### Reaching a target ionisation energy in InSb (wurtzite) by adjusting the thickness of a film with (10-10) faces

We want to find the thickness of a film with (10-10) faces at which InSb (wurtzite) has an ionisation energy of 4.56 eV, give or take 0.01 eV. To find it, we run PBEsol calculations in GPAW 26.7.0. The available settings are limited to 4, 8, 12 and 15.9 Å.

The first run, at 15.9 Å, gives 4.53 eV. The first run already used a setting at one end of the range, and its result came out too low. That leaves only the settings on one side, so the next run uses 12 Å, which gives 4.56 eV. That is within the tolerance, so the search ends here.